## A wanted band gap among crystals that contain yttrium: search notes

Among 10 crystals that contain yttrium, I want the one whose band gap comes to 0.873 eV within 0.200 eV. The band gap is calculated with SCAN in VASP, candidate by candidate. I did not relax the structures with the method used for these numbers. They were relaxed with PBEsol first.

For all candidates the mean atomic mass is known beforehand, as listed here:

| candidate | structure | mean atomic mass (u) |
|---|---|---|
| Y3ClO4 | P4/mmm | 45.77 |
| YRu3Si2 | P6/mmm | 74.71 |
| Y2InN3 | Immm | 55.78 |
| YAlO3 | cubic perovskite | 32.78 |
| LaYGa2O6 | R32 | 46.33 |
| Y3Al2InN6 | P3m1 | 43.30 |
| YAl2InO6 | R3 | 35.37 |
| YScN2 | R-3m | 40.47 |
| YNi | Pnma | 73.80 |
| YAlN2 | P3m1 | 35.98 |

My choice follows earlier results for crystals that contain yttrium, in which a higher mean atomic mass mostly came with a smaller band gap. Run 1 is LaYGa2O6, giving 4.541 eV. Above target, so I go to YRu3Si2, with a higher mean atomic mass of 74.71 u, and get 0.000 eV. Taking the last two results as a straight line, the target lies at a mean atomic mass near 69.25 u, so I calculate YNi (73.80 u) next: 0.000 eV. Too low, so next a crystal with a lower mean atomic mass: Y2InN3, at 55.78 u. It gives 1.713 eV. Stopping the search. The rule I followed, together with the results so far, points to a mean atomic mass between 55.78 u and 73.80 u for the crystal I am after. I have no untried candidate in that window. Of everything I computed, Y2InN3 came closest, at 1.713 eV.